The task is to bring the minimum direct gap of Li2TaNbO6 (R3) to 5.972 eV, within 0.004 eV, by changing the biaxial strain in the (0001) plane. Each run is an HSE06@PBE calculation in GPAW. We did not relax the structures again. They had been relaxed with PBE before. The available settings are 0, +1, +2 and +3 %. Runs at any other setting are not possible.

The first run, at 0 %, gives 6.016 eV. The first run used the setting at one end of the range, and its result was too high. Only settings on one side remain. The next run uses +1 % and gives 6.001 eV. By a straight line through the last two runs, the target lies near +2.9 %. The nearest setting is +3 %. It yields 5.927 eV. A straight line through the last two runs reaches the target at about +1.8 %. The nearest available setting is +2 %. It gives 5.973 eV. It is within the tolerance. So four runs were enough to reach the target.

Each run is shown below, in the order in which it was made.

| strain (%) | minimum direct gap (eV) |
|---|---|
| 0 | 6.016 |
| 1 | 6.001 |
| 3 | 5.927 |
| 2 | 5.973 |